Finding the biaxial strain in the (0001) plane that gives Ga4Sb3As (R3m) a chosen mean nearest-neighbour distance

For Ga4Sb3As (R3m) I look for the biaxial strain in the (0001) plane at which the mean nearest-neighbour distance comes to 2.6065 Å, within 0.0020 Å, using MACE-MPA-0+D3(BJ) calculations in MACE 0.3.16. The runs I have available cover 0, +1.5, +3 and +4.5 % and nothing in between.

My first calculation is at 0 %. It gives 2.5766 Å.
So far the result is too low, and I know that stretching a crystal usually moves its atoms apart. That points me to +1.5 %. It gives 2.5953 Å.
Drawing a straight line through the last two results, I expect the target near +2.4 %. I take the closest available setting, +3 %, and get 2.6073 Å.
At +3 %, with 2.6073 Å, the target of 2.6065 Å is met after three runs.